We want the lattice parameter c of NaNO2 (Imm2) to equal 5.1751 Å, within 0.0200 Å. The setting we vary is the pressure. Each run is a PBEsol calculation in VASP. Keep in mind that only a few settings are available. They are 0, 2.5, 5 and 10 GPa.

First we try 0 GPa. We obtain 5.5215 Å.

The current value is too high. Here the physics helps, since pressure usually shortens the lattice parameters. The next setting is therefore 5 GPa. It gives 5.3149 Å.

Draw a straight line through the last two runs. It reaches the target at about 8.4 GPa. The nearest available setting is 10 GPa, which gives 5.1810 Å.

We have hit the target within the tolerance. The search is over.